## Screening elemental crystals for a given phonon-limited resistivity at 300 K

The aim is to find which of 12 elemental crystals has a phonon-limited resistivity at 300 K of 29 μΩ cm, within 2 μΩ cm. The phonon-limited resistivity at 300 K is calculated for one candidate at a time with PBEsol in ABINIT.

Earlier calculations provide the Drude plasma energy for all candidates, as listed below.

| candidate | structure | Drude plasma energy (eV) |
|---|---|---|
| Ti | hcp | 3.927 |
| Au | fcc | 8.934 |
| Hf | fcc | 6.559 |
| Re | hcp | 7.745 |
| Ca | fcc | 4.101 |
| Al | fcc | 12.454 |
| Al | hcp | 12.776 |
| Sc | hcp | 3.944 |
| Rb | bcc | 3.802 |
| Ti | fcc | 6.021 |
| Zr | hcp | 4.143 |
| Cu | fcc | 9.034 |

Among elemental crystals, a higher Drude plasma energy has mostly gone together with a lower phonon-limited resistivity at 300 K in earlier results, and the choice was made accordingly. Starting with Sc, the calculated phonon-limited resistivity at 300 K is 40 μΩ cm. Because the result is too high, Ti (fcc) is calculated next, as its Drude plasma energy of 6.021 eV is higher. It gives 37 μΩ cm. A straight line through the last two results puts the target at a Drude plasma energy of about 11.560 eV. Of the candidates left, Al (fcc) comes nearest, with 12.454 eV, and it gives 2 μΩ cm. A straight line through the last two results puts the target at a Drude plasma energy of about 7.491 eV. Of the crystals left, Re comes nearest, at 7.745 eV, and gives 12 μΩ cm. Too low a value calls for a lower Drude plasma energy. The next candidate, Hf with 6.559 eV, gives 29 μΩ cm. Since the result agrees with 29 μΩ cm, this crystal is the one that was looked for.